Target: a band gap of 1.253 eV, within 0.070 eV. Candidates: 8 crystals of space group I4/mmm. Method: LDA (VWN) in FLEUR MaX-R8.1, one candidate per run. The crystal structures were relaxed beforehand with r2SCAN+D3(BJ).

The candidates and their known mean atomic masses:

| candidate | mean atomic mass (u) |
|---|---|
| Hf2CS2 | 87 |
| Br | 80 |
| Sn2CS2 | 63 |
| AuF | 108 |
| HgI | 164 |
| HgBr | 140 |
| HgF | 110 |
| HgCl | 118 |

The choice draws on earlier results for crystals of space group I4/mmm: there, a higher mean atomic mass usually comes with a larger band gap.

The first candidate is Sn2CS2, with a band gap of 0.000 eV. This is too low, so the next candidate has a higher mean atomic mass: AuF, at 108 u. It gives 0.000 eV. Too low, so the search moves to a higher mean atomic mass and takes HgI (164 u), which yields 1.318 eV. This is the crystal the search was looking for.